This search covers 10 crystals of space group R3m. The target longitudinal speed of sound is 5.1 km/s, within 0.2 km/s. Candidates are calculated one after the other with PET-OMAD-S in UPET.

Each candidate's mean atomic mass is already available:

| candidate | mean atomic mass (u) |
|---|---|
| TaAlSiC | 62.01 |
| AlGa3InSb5 | 95.98 |
| Si9Ge | 32.54 |
| ZnCdSe2 | 83.93 |
| LuScPt2Bi2 | 171.34 |
| ScInN2 | 46.95 |
| YSc2GaN4 | 38.07 |
| In3BAs2P2 | 70.88 |
| Ga5As2PN2 | 55.74 |
| Rb2IBrO6 | 47.37 |

Earlier data on crystals of space group R3m: mean atomic mass and longitudinal speed of sound mostly move in opposite directions. So a higher mean atomic mass points to a lower longitudinal speed of sound. This guides the selection.

1. Run 1 is for ZnCdSe2. It gives 3.9 km/s.
2. This is too low. The next choice is Ga5As2PN2, whose mean atomic mass is lower, at 55.74 u. It gives 5.2 km/s.

This crystal is the one sought. The search ends.